The question is at which share of Zn replaced by Mg the linear thermal expansion coefficient at 300 K of ZnTe (zinc blende) reaches 5.7 ×10⁻⁶/K, within 0.2 ×10⁻⁶/K. Calculations with PBEsol in Quantum ESPRESSO 7.5 answer it. The only settings that can be computed are 0, 25, 50, 75 and 100 %.

We begin with a run at 100 %. This gives 3.8 ×10⁻⁶/K. The first run was made at a setting at one end of the range, and its value was too low, so only settings on one side remain. The next run therefore uses 50 %, which gives 5.7 ×10⁻⁶/K. This value is close enough to 5.7 ×10⁻⁶/K. The search ends after two runs.